### Finding a crystal with a wanted density of states at the Fermi level among crystals of space group Pm

Which of these 12 crystals of space group Pm reaches a density of states at the Fermi level of 0.43 states/eV per atom, to within 0.01 states/eV per atom? To find out, we run PBEsol calculations in the unnamed plane-wave code, one crystal after another. Earlier calculations give the volume per atom of all candidates, collected in the following table.

| candidate | volume per atom (Å³) |
|---|---|
| FePt3B4 | 9.9 |
| Ga2Pd3PtGe2 | 15.6 |
| Pd3PtSi2Ge2 | 15.3 |
| Pd3PtGe2Sn2 | 17.5 |
| CoIr3Si4 | 13.3 |
| NiPt2IrSi4 | 13.9 |
| FeNi3B4 | 7.8 |
| CoNiPt2Si4 | 13.2 |
| CdCu3O4 | 11.8 |
| FePd3B4 | 9.6 |
| FeCo3B4 | 7.6 |
| CdCo3O4 | 11.9 |

Previous results for crystals of space group Pm show density of states at the Fermi level mostly decreasing as volume per atom increases, so the candidates are chosen with that in mind.

The first candidate is CoNiPt2Si4, and its density of states at the Fermi level comes out at 0.29 states/eV per atom. We need to go up, so we try FePt3B4, whose volume per atom of 9.9 Å³ is smaller. The calculation gives 0.36 states/eV per atom. That is too low, so we move to a crystal with a smaller volume per atom: FeNi3B4, at 7.8 Å³. It gives 0.43 states/eV per atom. That matches 0.43 states/eV per atom within the tolerance, so this crystal is the one, found after three runs.